Finding the strain along [110] under uniaxial stress that gives AlN (rock salt) a chosen mean nearest-neighbour distance

The task is to find the strain along [110] under uniaxial stress at which the mean nearest-neighbour distance of AlN (rock salt) reaches 1.9866 Å, within 0.0020 Å. Calculations with rSCAN in GPAW answer it. Only -3, -2, -1 and 0 % can be used. Other settings are not available for runs.

A first calculation at 0 % gives 2.0193 Å.

So far the result is too high. Since stretching a crystal usually moves its atoms apart, the search moves to -2 %. That run gives 1.9967 Å.

A straight line through the last two runs reaches the target at about -2.9 %. The nearest available setting is -3 %. It gives 1.9857 Å.

The result meets the target of 1.9866 Å within the tolerance. The search stops after three runs.